At which biaxial strain in the (100) plane does the band gap of Si5GeN8 (I-4) reach 3.551 eV, within 0.010 eV? This is answered by calculations with PBE in VASP. Calculations are available only at the following settings: 0, +0.75, +1.5 and +2.25 %.

Starting at +0.75 %, the calculation gives 3.500 eV. With the value below the target and no trend yet known, the next run is at +1.5 %. It yields 3.410 eV. From a linear estimate based on the last two runs, the target should be reached at roughly +0.32 %. The nearest available setting is 0 %, so the next run is made there. It gives 3.558 eV. This agrees with the target of 3.551 eV to within the tolerance, which ends the search after three runs.